The question is at which biaxial strain in the (001) plane the minimum direct gap of LaYAl2O6 (I-42m) reaches 3.36 eV, within 0.02 eV. Calculations with PBE in GPAW answer it. Calculations can be performed at -3, -2, -1 and 0 % and at no other setting.

Run 1: 0 %. Result: 3.69 eV.
Run 1 used the outermost setting. The value was above the target. Settings past this end do not exist. The search therefore continues inward with −1 %. This run gives 3.60 eV.
Drawing a straight line through the last two runs puts the target at about −3.7 %. The run is made at −3 %, as close as possible. It gives 3.36 eV.
The condition is fulfilled. No further runs are needed.

The table that follows records each run of the procedure above in its order of execution.

| strain (%) | minimum direct gap (eV) |
|---|---|
| 0 | 3.69 |
| −1 | 3.60 |
| −3 | 3.36 |